Finding the pressure that gives NaLi2F3 (Immm) a target lattice parameter a

We run SevenNet with SevenNet-l3i5 at several values of the pressure until the lattice parameter a of NaLi2F3 (Immm) lies within 0.004 Å of 2.945 Å. We restrict the calculations to the settings 0, 1.5, 3, 4.5 and 6 GPa, since the setup admits no others.

We start at 0 GPa and obtain 3.004 Å. The current value is too high. Since pressure usually shortens the lattice parameters, the search moves to 1.5 GPa, which gives 2.979 Å. A straight line through the last two runs reaches the target at about 3.5 GPa. The nearest available setting is 3 GPa, and it gives 2.956 Å. The value moves toward the target but falls short, so we go further, to 4.5 GPa, and obtain 2.935 Å. The search ends without a match. Settings 3 GPa and 4.5 GPa sit next to each other and their results enclose 2.945 Å, yet both miss the tolerance. The nearer one is 4.5 GPa at 2.935 Å. Interpolating linearly between them gives roughly 3.8 GPa.